I want the in-plane stress of Ba2HfTiO6 (Pmm2) to come to 2.574 GPa, within 0.300 GPa, and I search for the biaxial strain in the (001) plane that achieves this with PBEsol calculations in VASP. Runs are available at -1, -0.5, +0.5 and +1 % and at no other setting.

I start at -0.5 % and get -1.835 GPa. With the value too low, I look at what we know: more stretching needs more tensile stress. This points me to +1 %, and that run gives 3.412 GPa. The target lies between the results at -0.5 % and +1 %, so I try +0.5 %, which lies between them. It gives 1.747 GPa. The search ends without a match. The target of 2.574 GPa lies between the results for +0.5 % and +1 %, which are neighbours, yet both miss the tolerance. I report +0.5 % as the closest, with 1.747 GPa. Interpolating linearly between the two gives about +0.75 %.

For reference, I collect every run from the steps above in the following table, in the order in which they were made.

```
strain (%)  in-plane stress (GPa)
-0.5                       -1.835
1                           3.412
0.5                         1.747
```